Which pressure puts the mean nearest-neighbour distance of K2InAuI6 (P4/mmm) where I want it

I want to find the pressure at which the mean nearest-neighbour distance of K2InAuI6 (P4/mmm) reaches 3.03 Å, within 0.01 Å, using PBE calculations in VASP 6.6.1. My runs have to be done at one of 0, 2, 4 and 6 GPa.

The first run, at 6 GPa, gives 2.99 Å. So far the result is too low. I know that pressure usually brings the atoms closer together, so the next setting to try was 4 GPa. It gave 3.03 Å. This one is within tolerance: 3.03 Å at 4 GPa, after two runs.